Which of 11 sheets that contain sulfur has a minimum direct gap of 1.260 eV, within 0.020 eV? We calculate the minimum direct gap for one candidate at a time, using rev-vdW-DF2 in VASP. For each candidate, the mean nearest-neighbour distance is already known from earlier calculations. The table shows these values.

| candidate | form | mean nearest-neighbour distance (Å) |
|---|---|---|
| Ga2SeS | 4 layers | 2.42 |
| BiSbTe2S | 2 layers | 2.90 |
| Ga4Se3S | single layer | 2.43 |
| GeS | 5 layers | 2.45 |
| PtSnS4 | 3 layers | 2.44 |
| PtSn2Se5S | 2 layers | 2.58 |
| InS | 2 layers | 2.54 |
| W2TeSe2S | 2 layers | 2.51 |
| PbSnS2 | 2 layers | 2.66 |
| Sn2Se3S | 3 layers | 2.68 |
| Ge5Sn3Se5S3 | single layer | 2.56 |

Earlier results for sheets that contain sulfur show a trend. Those with a larger mean nearest-neighbour distance mostly have a smaller minimum direct gap. I used this to choose the next candidate. For PtSn2Se5S, the first candidate, we get 0.937 eV. This is too low. So we pick a crystal with a smaller mean nearest-neighbour distance: GeS, with 2.45 Å. It gives 1.272 eV. That matches the target of 1.260 eV within the tolerance. The search ends with this crystal.